Tuning the longitudinal speed of sound of Mo (bcc) by share of Mo replaced by V

The aim here is to find the share of Mo replaced by V at which the longitudinal speed of sound of Mo (bcc) reaches 5.353 km/s, within 0.040 km/s. The calculations use PET-OMAD-S in UPET. Only the settings 0, 25, 50 and 75 % were available for the calculations.

We start at 50 %, which gives 5.698 km/s. The value is above the target. With only one run we cannot tell which direction helps, so we try 75 % as well, which gives 5.354 km/s. With this result inside the tolerance, we can stop the search.